At which thickness of a film with (0001) faces does the mean nearest-neighbour distance of Al2O3 (R-3c) reach 1.75 Å, within 0.01 Å? This is answered by calculations with PBE in Quantum ESPRESSO. Within this protocol, a run can be made at each of 4.4, 8.7, 13.1 and 17.5 Å, and at no setting outside this list.

At 13.1 Å, the starting point, the calculation gives 1.83 Å. The result exceeds the target. With only one run the direction is unclear, so 8.7 Å is tried as a second point and gives 1.81 Å.

The direction was right and the step too short, so 4.4 Å is tried next and yields 1.75 Å. With this the target of 1.75 Å is met within the tolerance, and the search is complete.